Finding a crystal of the required minimum optical phonon frequency among crystals of space group Imm2

We are looking for a crystal with a minimum optical phonon frequency of 64.1 cm⁻¹, give or take 2.0 cm⁻¹, among 9 crystals of space group Imm2. Each candidate is calculated in turn with PET-OMat-S, using UPET 0.3.1.

Earlier calculations give the following values of bulk modulus for the candidates.

| candidate | bulk modulus (GPa) |
|---|---|
| Ge2Sn3Pb | 37.4 |
| AlGa2As2N | 83.8 |
| Ga2InSb2As | 45.4 |
| In3SbAsP | 46.2 |
| TiNiPt | 188.4 |
| GeSnPb | 36.1 |
| Cd5Te4Se | 35.7 |
| AlGa2As3 | 61.8 |
| Ge9C | 65.3 |

The choice is steered by earlier results for crystals of space group Imm2, in which bulk modulus and minimum optical phonon frequency mostly rise together, a higher bulk modulus going with a higher minimum optical phonon frequency.

1. The calculation for TiNiPt, the first candidate, gives 135.6 cm⁻¹.
2. That is too high, so a crystal with a lower bulk modulus is next: AlGa2As2N, whose bulk modulus is 83.8 GPa. It gives 70.8 cm⁻¹.
3. On a straight line through the last two results, the target would lie at a bulk modulus of roughly 73.0 GPa. Among the remaining candidates Ge9C comes closest, with 65.3 GPa. It gives 64.2 cm⁻¹.

That matches the target of 64.1 cm⁻¹. Search closed after three runs.